Biaxial strain in the (001) plane as a handle on the elastic constant C33 of GaAlN2 (P-4m2)

Using PBEsol in Quantum ESPRESSO 7.5, we vary the biaxial strain in the (001) plane for GaAlN2 (P-4m2) until its elastic constant C33 comes to 297.3 GPa, within 2.0 GPa. Keep in mind that runs can be done only at -1, -0.5, 0, +0.5 and +1 %.

We start at 0 % and obtain 274.5 GPa. The value is below the target. Since one run gives no direction, we try -0.5 % next, which gives 285.1 GPa. A straight line through the two latest results hits the target at about -1.08 %. The closest setting is -1 %, with a result of 296.0 GPa. That is close enough to the target of 297.3 GPa, and the search stops.